Using PET-OMAD-S in UPET 0.3.1, we calculate the Young's modulus of 11 crystals that contain zirconium one by one until a value of 117.07 GPa, within 10.00 GPa, is found.

Earlier calculations provide the formation energy for every candidate. These values are collected below.

| candidate | formation energy (eV/atom) |
|---|---|
| ZrHf3N4 (Pm-3m) | -1.9459 |
| ZrHfSi4 (F222) | -0.6339 |
| Zr2HfN3 (Cmcm) | -1.9657 |
| Lu3ZrN4 (Pm-3m) | -1.7471 |
| ZrTi2NbSi8 (Amm2) | -0.6572 |
| Zr3Hf2VN6 (P3m1) | -1.7539 |
| Zr4AlIn (P-6m2) | -0.3261 |
| ZrHf2CN2 (C2/m) | -1.6967 |
| ZrHf2TiN4 (Cmmm) | -1.9365 |
| ZrS2 (P2_1/c) | -1.5713 |
| Zr2Ta3Si2C3 (R3m) | -0.6778 |

Earlier results for crystals that contain zirconium show that those with a higher formation energy mostly have a lower Young's modulus. This tendency guides the choice among the candidates.

The search begins with ZrHf3N4. Its Young's modulus is 387.40 GPa.

With the result above the target, we continue with Zr4AlIn, whose formation energy is higher at -0.3261 eV/atom. It gives 119.42 GPa.

With this result, the crystal sought has been found, after two runs in total.